Using PBE in SIESTA 5.4.2, we work through 12 crystals of space group Fm-3m that contain oxygen, one at a time, in search of a density of 6.3 g/cm³ within 0.1 g/cm³. The table below lists the known mean atomic mass of every candidate.

```
candidate,mean atomic mass (u)
Ba2AgIO6,60.5
ZrSnPb2O6,72.0
Ba2NbRuO6,56.5
ZrGe2SnO6,45.1
La2ScTiO6,46.7
K2NbBiO6,47.6
Ti2SnPbO6,51.8
La2ScGaO6,48.8
Ba2LaTaO6,69.1
Ba2ScTaO6,59.7
Ca2ZrSnO6,38.6
CsLiTa2O6,59.8
```

For crystals of space group Fm-3m that contain oxygen, earlier results link a higher mean atomic mass to a mostly higher density, and the search relies on this link.

For the first candidate, Ba2ScTaO6, the calculation yields 6.9 g/cm³. The result is too high. A lower mean atomic mass points to Ti2SnPbO6, with 51.8 u, and the calculation gives 6.9 g/cm³. To bring the result down, we take a crystal with a lower mean atomic mass, namely ZrGe2SnO6 at 45.1 u. Its result is 5.4 g/cm³. From a linear estimate through the last two results, the target lies at a mean atomic mass of about 49.1 u. The closest remaining crystal, La2ScGaO6 (48.8 u), gives 6.4 g/cm³. This crystal is the one the search looks for, so it ends here.